I searched 11 crystals that contain indium for one with a band gap of 0.465 eV, allowing 0.070 eV either way. The band gap of each candidate came from a separate PBE+D3 calculation in SIESTA 5.4.2. Before these calculations, the structures were relaxed with PBE, which is a different method from the one used for the values here. The mean atomic mass of every candidate was known beforehand. Here it is:

```
candidate            mean atomic mass (u)
Zn3AlGa2In3O12 (Cm)                    43
Cs2InCuBr6 (I4/mmm)                    92
AlGaIn2Se6 (Cm)                        80
Zn2AlGaIn2O8 (R3m)                     42
Ga3In4Sb7 (R3m)                       109
In2Si2O7 (C2/m)                        36
AlGaInAs3 (Cm)                         73
Al2Ga2InSb5 (R3m)                      92
AlGaIn2S6 (Cm)                         52
Al5InP6 (P31m)                         36
AlGaIn2O6 (Cm)                         42
```

A helpful pattern from earlier work on crystals that contain indium is that those with a higher mean atomic mass mostly have a smaller band gap. We can use that to decide which candidate to try.

The first candidate is Al5InP6, and its band gap comes out at 1.866 eV. Too high, so the next choice is a crystal whose mean atomic mass is higher. That is AlGaIn2Se6, at 80 u, and it comes out at 0.528 eV. This is close enough to the target of 0.465 eV, so the search ends here, after two runs.